Task: pick out, from 8 crystals that contain tellurium, one with an effective electron mass of 0.10 mₑ (within 0.01 mₑ). The effective electron mass comes from GLLB-SC runs in GPAW, one crystal per run. The calculations used structures already relaxed with a different method, PBEsol. We start from known values. Earlier calculations give the band gap listed here for each candidate.

| candidate | structure | band gap (eV) |
|---|---|---|
| Be2Cd4Te5Se | Pmm2 | 1.858 |
| Cd5HgTe5S | Cm | 0.975 |
| ZnCd3Te4 | P3m1 | 1.439 |
| Be4Te3Se | P-43m | 3.066 |
| Mg3CdTe2SeS | Pmm2 | 3.089 |
| Zn3Te2Se | I-4m2 | 1.893 |
| BaTe | rock salt | 3.131 |
| MgZnCd2Te4 | I-4 | 2.247 |

Earlier work on crystals that contain tellurium helps here. In those crystals, the effective electron mass mostly rises as the band gap rises. So we pick candidates accordingly. First up is Be4Te3Se, with a result of 0.39 mₑ. Too high. The next candidate should have a smaller band gap. We take Cd5HgTe5S (0.975 eV), which gives 0.08 mₑ. Too low. The next candidate should have a larger band gap. We take ZnCd3Te4 (1.439 eV), which gives 0.10 mₑ. So this crystal is the one sought. We stop here.